The aim here is to find the strain along [1-100] under uniaxial stress at which Mg3H4O5 (P-3m1) has a uniaxial stress of 1.5 GPa, within 0.3 GPa, using SevenNet-l3i5+D3(BJ) calculations in SevenNet. Only the settings -2, -1, +1 and +2 % are available for runs in this workflow.

The first run, at +2 %, gives 3.1 GPa. Because more stretching needs more tensile stress and the current value is too high, the workflow selects +1 % as the next setting. It returns 1.6 GPa. With this value inside the tolerance, the workflow finishes.